**Reaching a chosen mean nearest-neighbour distance in ZrAgTeSe (R3m) by adjusting the pressure**

For ZrAgTeSe (R3m), the pressure giving a mean nearest-neighbour distance of 2.741 Å within 0.003 Å is sought through PET-OMAD-S calculations in UPET 0.3.1. We considered exclusively the values 0, 2, 4, 6 and 8 GPa.

Starting from 8 GPa, the result is 2.726 Å.

Physical reasoning sets the next step: pressure usually brings the atoms closer together. As the value is too low, the search continues at 6 GPa and obtains 2.740 Å. The result agrees with the target of 2.741 Å within the tolerance, and the search is complete.